At which biaxial strain in the (001) plane does the minimum direct gap of SiGe3O8 (P2) come to 2.59 eV, within 0.01 eV? This is determined from PBE calculations carried out in CP2K. All values refer to crystal structures that had been relaxed with r2SCAN in an earlier step. Only the settings -1, -0.5, 0, +0.5 and +1 % are accessible to the calculations.

Starting at +0.5 %, the calculation returns 2.45 eV. This is below the target. To establish which way the value changes, a second run is made at +1 %, with the result 2.38 eV. A straight line through the last two runs reaches the target at about −0.50 %. The nearest available setting, −0.5 %, gives 2.59 eV. With this result inside the tolerance, the search ends.